We seek the pressure that brings the lattice parameter c of GeSn2C (Pm) to 8.8235 Å. The tolerance is 0.0200 Å. Calculations use MACE-MPA-0 in MACE. Calculations are available only at 0, 3, 6 and 12 GPa.

The search begins at 0 GPa, with a result of 8.9736 Å.

The current result is too high. It is known that pressure usually shortens the lattice parameters. The search therefore moves to 3 GPa, which gives 8.8166 Å.

It matches the target of 8.8235 Å within the tolerance. No further runs are needed.

An interpolation between the runs places exactly 8.8235 Å at about 2.87 GPa.